Tuning the transverse strain of ReWSe2S2 (P-6m2) through the strain along [1-100] under uniaxial stress

For ReWSe2S2 (P-6m2), the strain along [1-100] under uniaxial stress is varied until the transverse strain reaches −0.421 % within 0.040 %. Each run is a PBE+D3(BJ) calculation in GPAW. The data set covers -2, -1, +1 and +2 % and no intermediate settings.

A first calculation at −2 % yields 0.414 %. The value so far is too high. Since a crystal that is stretched in one direction usually shrinks across it, the next run uses −1 %, which gives 0.217 %. By a linear estimate from the last two runs, the target lies at about +2.2 %. Running at +2 %, the nearest available setting, gives −0.414 %. This is within the tolerance, so the search ends here.